To find the pressure at which AlGaB2N4 (R3m) has a c-axis lattice thermal conductivity at 300 K of 21.4 W/(m K), within 0.5 W/(m K), a series of r2SCAN calculations was run in VASP. Runs can be performed at 0, 3, 6 and 9 GPa, and at no settings in between.

At 0 GPa, the first calculation gives a value of 15.0 W/(m K). The opening run sat at one end of the available settings, and the value it produced was too low. The remaining candidates all lie on one side, so 3 GPa comes next. Its result is 18.4 W/(m K). According to a straight line through the previous two runs, the target lies at about 5.6 GPa. At 6 GPa, the setting closest to this, the calculation gives 21.4 W/(m K). Since this falls within the tolerance, the search is finished.